Adjusting the biaxial strain in the (0001) plane to bring NbWS4 (P-6m2) to a target density

The task is to find the biaxial strain in the (0001) plane for which the density of NbWS4 (P-6m2) equals 6.117 g/cm³, allowing 0.008 g/cm³. Runs are done with PBE+D3(BJ) in VASP 6.6.1. We are restricted to 0, +0.5, +1 and +1.5 %. Any other setting cannot be run.

Began at 0 % and got 6.229 g/cm³. The result is too high, and stretching a crystal usually lowers its density. Moved to +0.5 % accordingly, which gives 6.173 g/cm³. Drawing a straight line through the last two points puts the target near +1.00 %. The closest setting on offer is +1 %. Result: 6.118 g/cm³. This is close enough to 6.117 g/cm³, so the search ends here, after three runs.